The biaxial strain in the (001) plane is sought at which the volume per atom of Ge2CO6 (C2) comes to 11.341 Å³, within 0.020 Å³. The volume per atom is calculated with PBEsol in VASP. Only the settings -1.6, -0.8, 0, +0.8 and +1.6 % are available for calculation.

At 0 %, the first run gives 11.140 Å³. The value is too low. Given that stretching a crystal usually gives it more volume, the appropriate next setting is +1.6 %. The run with +1.6 % gives 11.352 Å³. That meets the target of 11.341 Å³ within the tolerance, so no further run is needed. For exactly 11.341 Å³, interpolation between runs points to about +1.517 %.